The question was which of 9 crystals of space group Pnnm has a band gap of 0.99 eV, within 0.05 eV. The band gap was calculated with GLLB-SC in GPAW, for one candidate at a time. The crystal structures had been relaxed with PBEsol before these calculations were made.

The candidates are listed below together with their mean atomic mass, known from before.

```
candidate,mean atomic mass (u)
OsSb2,145
RuAs2,84
Mg3B2O6,17
OsAs2,113
FeS2,40
OsSe2,116
FeAs2,69
FeSe2,71
OsP2,84
```

Among crystals of space group Pnnm, earlier results indicate that the band gap is mostly smaller where the mean atomic mass is higher. This served as a guide in the search.

For OsAs2, the first candidate, the band gap came out as 1.21 eV. To bring the result down, OsSe2 was taken next, as its mean atomic mass of 116 u is higher. It gave 0.98 eV. This agrees with the target of 0.99 eV within the tolerance, and the search was concluded with this crystal. In total, two runs were made.